**The pressure needed for a chosen mean nearest-neighbour distance in NiAs (NiAs type)**

Target: a mean nearest-neighbour distance of 2.4393 Å for NiAs (NiAs type), with a tolerance of 0.0040 Å. We vary the pressure and calculate each case with MACE-MPA-0 in MACE 0.3.16. The available runs are at 0, 5, 10 and 15 GPa only.

The first run, at 0 GPa, gives 2.4647 Å. So far the result is too high. The physics helps here: pressure usually brings the atoms closer together. Following that, we run 10 GPa and obtain 2.4129 Å.

Fit a straight line to the last two results and the target lands at roughly 4.9 GPa. At 5 GPa, the nearest setting, we get 2.4374 Å. That lands within the tolerance around the target 2.4393 Å, and we stop.